Among 10 crystals of four elements, a crystal with a formation energy of −0.388 eV/atom, within 0.050 eV/atom, was sought. Candidates were calculated one after another with PBEsol in VASP 6.6.1.

The known values of mean atomic mass for the candidates were:

| candidate | mean atomic mass (u) |
|---|---|
| Cs8BrN2Cl (F-43m) | 100.55 |
| Sr2ScNbO6 (Fm-3m) | 40.91 |
| Rb2Sn2Pb2O7 (P-3) | 71.90 |
| AlIn3C2O2 (P3m1) | 53.43 |
| ScAlCdAu (F-43m) | 95.33 |
| SnPb2Te2Se (Cm) | 144.55 |
| Hg3PBrO4 (P2_13) | 86.29 |
| Al4CoCu2Ir (P4mm) | 60.77 |
| TaNbV2C4 (C2/m) | 52.97 |
| MgCu2SeS2 (P3m1) | 49.08 |

The choice of candidates followed earlier results for crystals of four elements, in which a higher mean atomic mass mostly came with a higher formation energy.

First, Cs8BrN2Cl was calculated, giving −0.198 eV/atom.

The value lay above the target. ScAlCdAu, with a lower mean atomic mass of 95.33 u, was calculated next and gave −0.416 eV/atom.

The result matched the target of −0.388 eV/atom within the tolerance, so this crystal was the one sought.